The search described here concerns the biaxial strain in the (010) plane at which the strain normal to the plane of HfNiIr2Si4 (Pm) attains -1.46 %, allowing a deviation of 0.20 %. It relies on calculations with PBE, run in VASP 6.6.1. Calculations can be performed only at the following settings: -1.6, -0.8, +0.8 and +1.6 %.

The first run, at -1.6 %, gives 1.63 %. It is known that a crystal that is stretched in a plane usually gets thinner across it. As the value at this stage is too high, the search proceeds to +0.8 %, which gives -0.79 %.

A linear estimate based on the last two results places the target near +1.46 %. The run is therefore made at +1.6 %, the closest available setting, and yields -1.57 %. With this result the target of -1.46 % is met within the tolerance, and the search is complete.